### Screening crystals that contain ruthenium for a specified volume per atom

One candidate at a time, the volume per atom of 15 crystals that contain ruthenium is calculated with PBEsol in Quantum ESPRESSO 7.5 until one comes to 13.09 Å³, within 0.20 Å³. The following table gives the known mean atomic mass of every candidate.

<table>
<tr><th>candidate</th><th>mean atomic mass (u)</th></tr>
<tr><td>CoRuB2 (P2_1/m)</td><td>45.4</td></tr>
<tr><td>RuBiO3 (R3c)</td><td>71.6</td></tr>
<tr><td>Ru3CN2 (Amm2)</td><td>57.2</td></tr>
<tr><td>RhRu (Cmmm)</td><td>102.0</td></tr>
<tr><td>Rb4RuS4 (P-43m)</td><td>63.5</td></tr>
<tr><td>TaRuWMo (F-43m)</td><td>140.5</td></tr>
<tr><td>Ru4GeB (P4mm)</td><td>81.3</td></tr>
<tr><td>Ni3Pt2Ru3 (P4mm)</td><td>108.7</td></tr>
<tr><td>ScTi3Ru4 (Im-3m)</td><td>74.1</td></tr>
<tr><td>CuRu3 (Cu3Au type)</td><td>91.7</td></tr>
<tr><td>RuGeO4 (Cmmm)</td><td>39.6</td></tr>
<tr><td>NiRu3 (Immm)</td><td>90.5</td></tr>
<tr><td>NbRuCN (P-6m2)</td><td>55.0</td></tr>
<tr><td>TiAlRu2 (Heusler)</td><td>69.2</td></tr>
<tr><td>YRu3Si2 (P6/mmm)</td><td>74.7</td></tr>
</table>

For crystals that contain ruthenium, previous results link a higher mean atomic mass to a larger volume per atom in most cases, which informs the next choice.

1. The search starts with NiRu3, which gives 12.80 Å³.
2. Since the value is below the target, a candidate with a higher mean atomic mass follows: CuRu3, at 91.7 u. Result: 13.01 Å³.

The target value 13.09 Å³ is met by this crystal, and the search stops.